Search among crystals of space group Cmcm for a target effective hole mass

The question was which of 11 crystals of space group Cmcm has an effective hole mass of 0.7 mₑ, within 0.1 mₑ. We calculated the effective hole mass for one candidate at a time with PBEsol in Quantum ESPRESSO. The minimum direct gap of each candidate was already known from earlier calculations and is listed below.

```
candidate  minimum direct gap (eV)
CsSrCl3                       5.31
AgAuS                         0.34
RbAuSe                        1.96
NaMgVO4                       3.66
CaTi2PbO6                     1.18
CsCuS2                        1.09
Li2CrO4                       2.47
CrAg2O4                       1.04
CsAgCl2                       2.63
Li2SeO4                       3.86
CsAgO                         1.45
```

The choice followed earlier results for crystals of space group Cmcm, in which a larger minimum direct gap was mostly accompanied by a larger effective hole mass.

We started with AgAuS, which gave 0.1 mₑ.

The result fell short of the target, so we went to CsAgO, whose minimum direct gap of 1.45 eV is larger. It gave 0.7 mₑ.

This crystal met 0.7 mₑ, which ended the search after two runs.